Tuning HfNiSi (half-Heusler) to a chosen minimum direct gap by varying the biaxial strain in the (001) plane

For HfNiSi (half-Heusler), we look for the biaxial strain in the (001) plane at which the minimum direct gap comes to 1.06 eV within 0.01 eV. All runs use PBEsol and are done in FLEUR MaX-R8.1. All calculations start from structures relaxed earlier with PBE. Runs can be done at -2.25, -1.5, -0.75 and 0 %, but not at any setting in between or beyond.

Our starting point is 0 %, which gives 1.13 eV. The first run used the setting at one end of the range, and its value came out too high. That leaves only settings on one side, so the next run uses -0.75 %. It gives 1.09 eV. From a straight line through the two latest results, the target should be reached at about -1.31 %. Running at -1.5 %, the nearest option, gives 1.04 eV. The target of 1.06 eV sits between the results of two neighbouring settings, -1.5 % and -0.75 %, but neither result is close enough. -1.5 % is the nearer of the two, with 1.04 eV. Joining the two results with a straight line gives an estimate of about -1.20 %.